# Finding the crystal among crystals that contain tin with the wanted elastic constant C33

Which of these 14 crystals that contain tin has an elastic constant C33 of 427 GPa, within 10 GPa? We calculate the elastic constant C33 one candidate at a time with PET-MAD-S 1.6 in UPET.

From previous calculations we know the volume per atom for every candidate. Here they are:

| candidate | structure | volume per atom (Å³) |
|---|---|---|
| Si7SnC8 | R3m | 11.06 |
| Cu2ZnSnS4 | I-42m | 19.87 |
| SiSnC2 | P6_3mc | 13.16 |
| NbSiGe2Sn2C2 | P3m1 | 18.97 |
| ZnGeSn2P4 | I-4 | 23.29 |
| Th2Sn | I4/mcm | 30.46 |
| Mg2GeSnAs4 | I-4 | 26.28 |
| SiSnPb3 | R3m | 35.74 |
| InAuPd2Sn | P3m1 | 19.44 |
| MgSnCS | R3m | 20.53 |
| Ti4InSnC2 | P-6m2 | 14.99 |
| Si3GeSn2 | I-4m2 | 25.31 |
| BaSn2AsP | P4mm | 35.00 |
| CdSnTeS | P4/mmm | 26.58 |

Among crystals that contain tin, a larger volume per atom has mostly gone with a lower elastic constant C33 in earlier results, so that is our guide here.

Starting with Si3GeSn2, we get an elastic constant C33 of 98 GPa.

The value is too low, so we went for Si7SnC8, which has a smaller volume per atom of 11.06 Å³. It gives 486 GPa.

Going by a linear estimate from the last two results, the target lies at a volume per atom of about 13.23 Å³. The best match left is SiSnC2 at 13.16 Å³, giving 422 GPa.

So this is the crystal we were looking for, and the search ends after three runs.